Suppose we want a crystal with a formation energy of -1.193 eV/atom, give or take 0.100 eV/atom, among 15 crystals that contain zirconium. We calculate the formation energy of the candidates one by one with r2SCAN, using VASP 6.6.1.

Earlier calculations already give the volume per atom of each candidate, as listed in the following table.

| candidate | structure | volume per atom (Å³) |
|---|---|---|
| ZrHfTa2Si4 | Pmm2 | 16.88 |
| ZrNi2PtSi4 | Pm | 14.55 |
| Sr2ZrTiO6 | Pmm2 | 13.30 |
| ZrPt2SnS8 | C2/m | 21.88 |
| Zr2HfSiO8 | Amm2 | 10.75 |
| Zr8Al4CN3 | P-3m1 | 16.64 |
| CaZrO3 | Cmcm | 13.14 |
| Zr2Ga | I4/mcm | 20.35 |
| SrZrO3 | P4mm | 14.34 |
| Zr6NiGe2 | P-62m | 19.70 |
| Zr3Ti3C2N4 | Pmm2 | 11.15 |
| ZrTi3Se8 | P-4m2 | 24.21 |
| BaSrZrTiO6 | P4_2/mmc | 13.42 |
| ZrHfTi4N6 | Cm | 10.39 |
| ZrSi2Ge2C | Cm | 17.97 |

To choose among the candidates, we relied on a trend seen in earlier results for crystals that contain zirconium: a larger volume per atom mostly goes with a higher formation energy.

The first candidate is BaSrZrTiO6, and its formation energy comes out as -3.548 eV/atom.

Since we are below the target, we look for a larger volume per atom. For Zr2Ga it is 20.35 Å³, and the result is -0.539 eV/atom.

From a linear estimate based on the last two results, a volume per atom of about 18.84 Å³ should reach the target. The best match left is Zr6NiGe2, at 19.70 Å³, which gives -0.613 eV/atom.

The result is above the target. Following the rule of thumb, we turn to a smaller volume per atom and try ZrSi2Ge2C (17.97 Å³), which gives 0.101 eV/atom.

The result for ZrSi2Ge2C does not fit the rule of thumb, since it lies further from the target than before. More than the volume per atom must play a part, so we keep searching. We need to bring the value down, so the next crystal should have a smaller volume per atom. We pick SrZrO3 (14.34 Å³) and get -3.598 eV/atom.

A straight line through the last two results puts the target at a volume per atom of about 16.70 Å³. Of the candidates left, Zr8Al4CN3 comes nearest, with 16.64 Å³, and it gives -1.117 eV/atom.

So this is the crystal that was sought, and the search ends at this point.